Which of 10 crystals of two elements has a density of 3.82 g/cm³, to within 0.10 g/cm³? The density is calculated with PBE+D3(BJ) in the unnamed plane-wave code, one candidate at a time.

The table lists the candidates together with their mean atomic masses, which are already known.

| candidate | structure | mean atomic mass (u) |
|---|---|---|
| SnSe | I4/mmm | 98.84 |
| SiSe2 | Ibam | 62.01 |
| InSe | P-6m2 | 96.90 |
| Y2N | P4/mmm | 63.94 |
| SrCl2 | fluorite | 52.84 |
| Ti3Al | Fm-3m | 42.65 |
| MgS | wurtzite | 28.18 |
| TaN | WC type | 97.48 |
| FeO | rock salt | 35.92 |
| NaSe4 | Pmmm | 67.77 |

Earlier results for crystals of two elements show that those with a higher mean atomic mass mostly have a higher density. We use this to guide the choice.

The first candidate is Y2N, whose density comes out at 5.45 g/cm³.

Too high, so a lower mean atomic mass is wanted. We take SrCl2 (52.84 u), which yields 3.12 g/cm³.

The straight line through the last pair of results reaches the target at a mean atomic mass of about 56.17 u. We therefore take SiSe2, whose mean atomic mass is 62.01 u, and find 3.81 g/cm³.

This is the crystal that meets the target of 3.82 g/cm³, and we stop after three runs.